**Control of the density of HfC (rock salt) by the share of C replaced by N**

We ask at which share of C replaced by N the density of HfC (rock salt) reaches 14.09 g/cm³ within 0.06 g/cm³, and answer this with PBEsol calculations in VASP. We compute this quantity only at 0, 25, 50, 75 and 100 %.

Starting at 0 %, we obtain a value of 12.96 g/cm³. Because the first run sits at an extreme setting and its value falls short of the target, every remaining candidate lies on one side. The next run uses 25 % and yields 13.23 g/cm³. Moving further, to 75 %, gives 13.82 g/cm³, as the previous step went the right way but stopped short of the target. A straight line through the last two runs reaches the target at about 98 %. The nearest available setting, 100 %, gives 14.12 g/cm³. This run satisfies the tolerance and completes the search.